The question is at which biaxial strain in its plane the band gap of ZnPbSe2 (single layer) comes to 2.17 eV, within 0.05 eV. It is settled by PBE0@PBE calculations run in GPAW 26.7.0. Structures were relaxed beforehand with PBE. We can run at 0, +1.5, +3 and +4.5 %, nothing in between.

At 0 % the result is 2.51 eV. Result too high at the extreme setting used first. Only one side is left to try, starting with +3 %: 1.87 eV. Following a straight line through the last two runs, about +1.6 % should hit the target. At +1.5 %, the nearest setting available, the result is 2.19 eV. The search ends with this run, as the result lies within the tolerance.